Here is how I found the pressure at which GaAg2 (P-62m) has a density of 9.99 g/cm³, to within 0.02 g/cm³. All runs were done with PBEsol in GPAW. Bear in mind that the calculations can be set up at 0, 1.5, 3 and 6 GPa and at no other settings.

The first run, at 0 GPa, gave 9.73 g/cm³. The value so far was too low, and since pressure raises the density, the next setting had to lie on the side that corrects this. I chose 3 GPa, which gave 9.98 g/cm³. Since this lies within the tolerance, the search was complete after two runs.